Search among films with (001) faces for a target ionisation energy

We search 14 films with (001) faces for an ionisation energy of 7.440 eV, within 0.200 eV. Each candidate is calculated in turn with PBE0@PBE in GPAW 26.7.0. All structures had first been relaxed using PBEsol. The band gap of each candidate is known from earlier calculations:

| candidate | crystal structure | film | band gap (eV) |
|---|---|---|---|
| CaF2(001) | Pnma | 7.0 Å | 9.558 |
| MgWO4(001) | P2/c | 4.9 Å | 7.027 |
| Zn3AsP5(001) | – | 14 Å, As at the surface | 2.750 |
| AgAsO2(001) | C2 | 18.9 Å | 4.237 |
| ZrHfO4(001) | P2_1 | 15.6 Å | 5.170 |
| NbNO(001) | P2_1/c | 10.2 Å | 3.610 |
| LiAgCl2(001) | – | 11 Å, Li at the surface | 4.284 |
| YNbO4(001) | P2_1 | 15.8 Å | 4.506 |
| RbCl(001) | rock salt | 9.8 Å | 6.780 |
| Mg2ZnO3(001) | I4/mmm | 19.0 Å | 4.777 |
| ZnO(001) | rock salt | 6.4 Å | 3.232 |
| Si3Ge(001) | P2/m | 13.4 Å, H-capped | 1.965 |
| SrMgO2(001) | Pnma | 16.3 Å | 5.155 |
| Li3AgHN(001) | – | 10 Å, Ag at the surface | 2.785 |

Earlier results for films with (001) faces show that those with a larger band gap mostly have a higher ionisation energy. This guides the choice.

The first candidate is Li3AgHN(001). Its ionisation energy comes out at 5.939 eV.

This is too low. A crystal with a larger band gap is next: Mg2ZnO3(001), with 4.777 eV. It gives 6.357 eV.

Too low. Next is MgWO4(001), whose band gap is larger at 7.027 eV. The result is 9.352 eV.

From a straight line through the last two points, the target lies near a band gap of 5.591 eV. We take ZrHfO4(001), at 5.170 eV, and get 6.124 eV.

To bring the value up, a crystal with a larger band gap is chosen. This is RbCl(001) (6.780 eV), which gives 7.459 eV.

That is within the tolerance, so this crystal is the one sought. The search took five runs.